For Ba2ScTaO6 (Pmm2), the question is which strain along [100] under uniaxial stress gives a band gap of 1.42 eV, within 0.03 eV. Calculations with PBE, run in CP2K, are used to answer it. The runs were limited to -3, -1.5, 0, +1.5 and +3 %, and any answer has to be chosen from among these settings.

The first run, at 0 %, gives 1.52 eV. Too high so far. A second point is needed to see the direction, and the run at −1.5 % gives 1.66 eV. Drawing a straight line through the last two points gives about +1.1 % for the target. The nearest setting we can use is +1.5 %. It gives 1.44 eV. This is within the tolerance, so the search ends here.